We seek the biaxial strain in the (0001) plane at which GaBAs2 (R3m) has a band gap of 0.34 eV, to within 0.01 eV. The answer comes from r2SCAN calculations run in GPAW. Calculations are available only at -2.25, -1.5, -0.75 and 0 %.

The first setting tried is 0 %. It gives 0.59 eV. The first run used an extreme setting, and its value was too high. Only settings on one side therefore remain. The next run uses −0.75 %. It gives 0.57 eV.

The value moved toward the target but did not reach it. A run further along, at −1.5 %, gives 0.46 eV. A linear estimate based on the two most recent runs gives about −2.32 %. The nearest setting available is −2.25 %, and the result there is 0.34 eV. The run at −2.25 % meets the target with a value of 0.34 eV. This required four runs in total.